One at a time, candidates from 11 point defects in crystals that contain sodium are calculated with MACE-MPA-0 in MACE, until one shows a defect formation energy of 7.04 eV within 0.10 eV. Earlier calculations give the outward shift of the neighbours of each candidate, as listed below.

```
candidate,crystal structure,defect,mean outward shift of neighbours (Å)
Na2MnCoAs2,P-4m2,"Co vacancy, cell of 23 atoms",-0.018
Na2SO4,Cmcm,"Na vacancy (6-fold site), cell of 27 atoms",0.091
NaAg3Br2Cl2,P4mm,"Cl vacancy (next to 5 Ag and 1 Na), cell of 31 atoms",-0.551
NaCl,rock salt,"Na vacancy, cell of 31 atoms",0.152
NaCdP,P6_3mc,"Na vacancy, cell of 23 atoms",-0.054
Na2AuAs,Cmcm,"Na vacancy, cell of 31 atoms",-0.052
Na3SbO3,I-43m,"Sb vacancy, cell of 27 atoms",0.366
NaLiTa2O6,R3,"Li vacancy, cell of 39 atoms",0.111
Na4SnO3,Cc,"O vacancy (site 2 of 3), cell of 31 atoms",0.131
Na3GdBr6,R3,"Na vacancy (site 2 of 3), cell of 29 atoms",0.064
NaLiPt4,F-43m,"Na vacancy, cell of 23 atoms",-0.147
```

The choice is guided by a trend seen in earlier results for point defects in crystals that contain sodium: those with a larger outward shift of the neighbours mostly show a higher defect formation energy.

First, the Li vacancy in NaLiTa2O6 is calculated. Its defect formation energy is 3.42 eV. The value falls short of the target. Next is the Sb vacancy in Na3SbO3, which has a larger outward shift of the neighbours (0.366 Å), and it gives 7.06 eV. This is the crystal the search was looking for, found after two runs.